# Determination of the strain along [001] under uniaxial stress that sets the volume per atom of CsLaSn2O6 (P4/mmm)

This search looks for the strain along [001] under uniaxial stress that gives CsLaSn2O6 (P4/mmm) a volume per atom of 14.25 Å³, allowing 0.01 Å³. All runs are done in SevenNet with SevenNet-0. For this search, runs are limited to -1.5, -1, -0.5 and 0 %.

A first calculation at 0 % gives 14.35 Å³. With the result too high, the search turns to the side indicated by physics: stretching a crystal usually gives it more volume. Accordingly, -1 % is run next and returns 14.28 Å³. A straight line through the last two runs reaches the target at about -1.43 %. The nearest available setting is -1.5 %, which gives 14.24 Å³. That lies within the tolerance, so no further run is needed. Total: three runs.